### Searching crystals that contain sodium for a chosen band gap

This search goes through 9 crystals that contain sodium, calculating one band gap at a time with WC in FLEUR MaX-R8.1, until one comes within 0.10 eV of 3.14 eV. The crystal structures were relaxed beforehand with PBEsol, a different method from the one used for these calculations. For every candidate, the mean atomic mass is already known. It is given in the following table.

\begin{tabular}{lr}
\hline
candidate & mean atomic mass (u) \\
\hline
NaAgBi2O6 (R3) & 64.5 \\
NaInS2 (R-3m) & 50.5 \\
NaZn3 (Cu3Au type) & 54.8 \\
Na2AgSn (F-43m) & 68.1 \\
NaLi2Sb (P6\_3mc) & 39.7 \\
NaLi2Sb (Heusler) & 39.7 \\
NaLi3F4 (Pm-3m) & 15.0 \\
Na2O (antifluorite) & 20.7 \\
NaAgCl2 (Pmmn) & 50.4 \\
\hline
\end{tabular}

Earlier results for crystals that contain sodium show that those with a higher mean atomic mass mostly have a smaller band gap. We use this to guide the choice of the next candidate.

We begin with NaZn3. Its band gap comes out as 0.00 eV. Too low. The next choice is NaLi2Sb (P6_3mc), with a lower mean atomic mass of 39.7 u, and it yields 0.80 eV. The value lies below the target. We therefore choose a crystal with a lower mean atomic mass, namely Na2O (20.7 u), which gives 1.98 eV. That is too low. Moving to a lower mean atomic mass, we take NaLi3F4, whose mean atomic mass is 15.0 u. Its result is 7.80 eV. After four runs, the search ends without a match. From the results so far and the rule that guided the search, the crystal we are looking for should have a mean atomic mass between 15.0 u and 20.7 u. However, none of the untried candidates falls in that range. The closest result was that of Na2O, at 1.98 eV.